## Tuning the volume per atom of Tl2SnCl6 (Fm-3m) by varying the biaxial strain in the (110) plane

For Tl2SnCl6 (Fm-3m), the biaxial strain in the (110) plane was varied to bring the volume per atom to 30.035 Å³, within 0.050 Å³. Each run was a PBE calculation in the unnamed code. For this question, the available settings were -0.8, 0, +0.8 and +1.6 %, and each run used one of these values.

I started at 0 %, which gave 30.138 Å³. At this point the value was too high. From physics, stretching a crystal usually gives it more volume. Following this, -0.8 % was run next and gave 29.866 Å³. In the end no available setting worked. The target, 30.035 Å³, was between the values from -0.8 % and 0 %, and both missed the tolerance. The best of these was 0 % at 30.138 Å³. A linear fit between the two results suggested about -0.30 %.